Going through crystals that contain iridium for one with the wanted elastic constant C33

Which of these 9 crystals that contain iridium has an elastic constant C33 of 338.5 GPa, give or take 10.0 GPa? We work through them one by one with HSE06 runs in the unnamed plane-wave code. Each candidate's volume per atom is known from previous calculations and listed below.

```
candidate	structure	volume per atom (Å³)
Cu2Ir	CdI2 type	12.826
IrPb	NiAs type	20.668
Ir3Ge	I4/mcm	14.075
Ti2Co3Ir3	R-3m	12.797
TiAl5Ir	P4/mmm	16.115
NbRhIr2	P4/mmm	14.473
IrSn	P6/mmm	19.598
AlIrO4	I4_1md	9.628
SrIrAs	P6_3/mmc	23.214
```

In earlier results for crystals that contain iridium, those with a larger volume per atom mostly showed a lower elastic constant C33. So we lean on the volume per atom when choosing.

We started with Ti2Co3Ir3. Its elastic constant C33 comes out at 556.1 GPa.

Since the value exceeds the target, the next candidate is IrSn, whose volume per atom is larger at 19.598 Å³. Its result is 342.9 GPa.

So this crystal is the one the search was after. Done after two runs.